For Sc3AlGa2N6 (P3m1), the biaxial strain in the (0001) plane is varied until the band gap is within 0.03 eV of 2.64 eV. The runs use WC in GPAW 26.7.0. The calculations use geometries relaxed earlier with PBE. Results can be obtained for -1.5, 0, +1.5 and +3 %, and for no setting in between or beyond.

A first run at +3 % yields 2.01 eV. Starting from an extreme setting gave a value that is too low. That leaves settings on one side only, and the next run, with 0 %, gives 2.49 eV. Fitting a straight line to the last two results puts the target near -0.9 %. The run is made at -1.5 %, the nearest available setting, giving 2.63 eV. The run at -1.5 % gives 2.63 eV, which meets the target of 2.64 eV after three runs.